To find out which biaxial strain in the (0001) plane gives InN (wurtzite) a strain normal to the plane of −1.100 %, within 0.200 %, we carry out a series of PBEsol calculations in VASP 6.6.1. Calculations are available only at the following settings: -3, -1.5, +1.5 and +3 %.

The first run, at −3 %, gives 2.331 %. With the result too high, we can rely on a simple physical fact: a crystal that is stretched in a plane usually gets thinner across it. The setting that this suggests next is +1.5 %, and it gives −1.218 %. This is within the tolerance, so the search ends here after two runs.